Crystals that contain germanium selected by minimum direct gap

Which of 13 crystals that contain germanium has a minimum direct gap of 1.23 eV, to within 0.10 eV? The minimum direct gap is obtained candidate by candidate from HSE03 calculations in VASP 6.6.1. A relaxation with PBE preceded these calculations and supplied the crystal structures.

The following table gives the known mean atomic mass of every candidate.

| candidate | structure | mean atomic mass (u) |
|---|---|---|
| SiGe3 | R-3m | 61 |
| SiGe | Imm2 | 50 |
| SiGeN2O | Cm | 29 |
| Sr6SiGeO2 | Pmma | 66 |
| SiGe7 | P-43m | 67 |
| ZrGeO3 | Amm2 | 42 |
| Cs2GePbCl6 | P4/mmm | 76 |
| Si3Ge | R3m | 39 |
| GeSn5N8 | Pm | 56 |
| HfGeO3 | Amm2 | 60 |
| TiGeO4 | Pnc2 | 31 |
| NaGe3P3 | Pmc2_1 | 48 |
| ZnGeP2 | I-42d | 50 |

For crystals that contain germanium, previous results show a smaller minimum direct gap in most cases where the mean atomic mass is higher. This relation directs the search. The initial calculation, for Sr6SiGeO2, yields 0.53 eV. As the result falls short of the target, the next candidate has a lower mean atomic mass. This is HfGeO3, at 60 u, which gives 4.00 eV. This is too high, so a crystal with a higher mean atomic mass is taken next: SiGe3, whose mean atomic mass is 61 u. It gives 0.84 eV. The search ended without a match. The results so far and the rule that guided the search place the wanted crystal at a mean atomic mass between 60 u and 61 u, but none of the untried candidates lies in that range. The closest result was that of SiGe3, at 0.84 eV.